What biaxial strain in the (0001) plane puts the minimum direct gap of BN (P6_3/mmc) at 4.219 eV? Within 0.020 eV is good enough. We try settings one by one with MS2 in VASP. Structures first, then these numbers. The structures were relaxed with r2SCAN+rVV10. We can't pick any setting we like. We can run at -4.5, -3, -1.5 and 0 %, and only there.

The first run is at 0 %, and it gives 3.979 eV.

Too low at the extreme setting. So we can drop that end and look only the other way. -1.5 % is next. The result is 4.093 eV.

Draw a straight line through the last two runs. It hits the target at about -3.2 %. The nearest setting we can use is -3 %. There we get 4.214 eV.

That is within the tolerance. We stop here.

This table collects the runs we just went through, in order.

```
strain (%)  minimum direct gap (eV)
0                             3.979
-1.5                          4.093
-3                            4.214
```